## A chosen effective electron mass for Y3Al2GaIn2N8 (Cm), reached by varying the strain along [100] under uniaxial stress

The target for Y3Al2GaIn2N8 (Cm) is an effective electron mass of 0.683 mₑ, within 0.007 mₑ. The setting to find is the strain along [100] under uniaxial stress, and r2SCAN calculations in the unnamed code are used for it. Only a fixed set of settings can be run here: -2.4, -1.2, +1.2 and +2.4 %.

The search begins at −2.4 %, with a result of 0.531 mₑ. We started at the end of the range, and the result came out too low. That leaves settings on one side only. Next is +1.2 %, which gives 0.646 mₑ. The last two runs, joined by a straight line, point to about +2.4 %. So the next run is at +2.4 %, the nearest setting available, and it gives 0.680 mₑ. That is within the tolerance, so the search stops here.

Here are the runs from this text, listed in order.

```
strain (%)  electron mass (mₑ)
−2.4                     0.531
1.2                      0.646
2.4                      0.680
```